Finding the strain along [0001] under uniaxial stress at which GaIn2AsN2 (P3m1) reaches a set volume per atom

I want the strain along [0001] under uniaxial stress that brings the volume per atom of GaIn2AsN2 (P3m1) to 17.69 Å³, within 0.01 Å³, and I find it through PET-OMAD-S calculations in UPET. In this workflow I am limited to the settings -2, -1, 0, +1 and +2 %.

Starting at −1 %, I get 17.54 Å³. So far the result has been too low. Stretching a crystal usually gives it more volume, which is why I chose 0 % for the next run. The result was 17.60 Å³. Still short of the target, I go further in the same direction, to +1 %, which gives 17.67 Å³. The last step went the right way but not far enough, so I run further on at +2 %. It gives 17.73 Å³. No setting meets the target. Settings +1 % and +2 % are neighbours, and 17.69 Å³ falls between their results, yet both miss by more than the tolerance. I report +1 % as the closest, at 17.67 Å³, and note that linear interpolation puts the target near +1.3 %.